### Screening crystals that contain selenium by mean nearest-neighbour distance

Which of 12 crystals that contain selenium has a mean nearest-neighbour distance of 2.482 Å, within 0.020 Å? The mean nearest-neighbour distance is calculated with PBE+D3(BJ) in the unnamed plane-wave code for one candidate at a time. The mean atomic mass of each candidate is already known and is listed below.

| candidate | structure | mean atomic mass (u) |
|---|---|---|
| TiSn2Se2S4 | P3m1 | 63 |
| InBi3Te3Se3 | R3m | 136 |
| YAsTe2Se2 | P-6m2 | 96 |
| SeS5 | C2 | 40 |
| TiSn3SeS7 | Cm | 59 |
| NaGaSeS | P-6m2 | 51 |
| GaIn7TeSe7 | P3m1 | 97 |
| TaNbWSe4S2 | Cm | 93 |
| TiSeS | P3m1 | 53 |
| TaSeS | C2 | 97 |
| FeSe2 | Pa-3 | 71 |
| GaSe | P-6m2 | 74 |

Among crystals that contain selenium, a higher mean atomic mass has mostly gone together with a larger mean nearest-neighbour distance in earlier results, and the choice of candidates follows this trend.

1. GaIn7TeSe7 is taken first, with a result of 2.663 Å.
2. The value exceeds the target, so the search moves to a lower mean atomic mass, taking GaSe (74 u). Its result is 2.459 Å.
3. The result is too low. The next candidate therefore has a higher mean atomic mass: TaNbWSe4S2, at 93 u, which gives 2.490 Å.

This crystal meets the target, and the search ends after three runs.